For Ge4Se5S3 (C2), which biaxial strain in the (001) plane gives a mean nearest-neighbour distance of 2.3226 Å, to within 0.0006 Å? Calculations with PBE, run in GPAW 26.7.0, will tell us. The set of available settings is limited to -2, -1, 0, +1 and +2 %.

A first run at 0 % yields 2.3198 Å.

At this stage the value is too low. We know that stretching a crystal usually moves its atoms apart, so we move to +2 % and obtain 2.3249 Å.

From a straight line through the two most recent points, the target lies near +1.1 %. At +1 %, the nearest available setting, the result is 2.3228 Å.

The target of 2.3226 Å is met within the tolerance, and the search ends here.

The table below lists every run described above, in the order in which they were carried out.

| strain (%) | mean nearest-neighbour distance (Å) |
|---|---|
| 0 | 2.3198 |
| 2 | 2.3249 |
| 1 | 2.3228 |